Aim: to find the pressure at which the volume per atom of Zr2Hf2SeS7 (Cm) reaches 22.55 Å³, within 0.10 Å³. Method: SG4 calculations in VASP. Calculations can be carried out at the following settings only: 0, 2, 4 and 8 GPa.

Starting at 4 GPa, the calculation yields 20.84 Å³. The current result is too low. It is known that pressure lowers the volume per atom, so the search moves to 2 GPa, where the value is 21.66 Å³. The last two runs, joined by a straight line, place the target at about -0.2 GPa. At 0 GPa, the nearest setting available, the result is 22.61 Å³. That lies within the tolerance, and no further runs are needed.